This search looks for the strain along [0001] under uniaxial stress that brings the transverse strain of Er2Al3Cu (R-3m) to 0.618 %, to within 0.060 %, using SevenNet-0 in SevenNet. Because runs can only be performed at -1.6, -0.8, +0.8 and +1.6 %, the question comes down to choosing among these settings.

Starting at +0.8 %, the calculation returns -0.276 %.

It is known that a crystal that is stretched in one direction usually shrinks across it. Since the value found so far is too low, the search shifts accordingly to -1.6 %, where the result is 0.606 %.

The result sits close enough to the target to count as a hit, and the search finishes after two runs.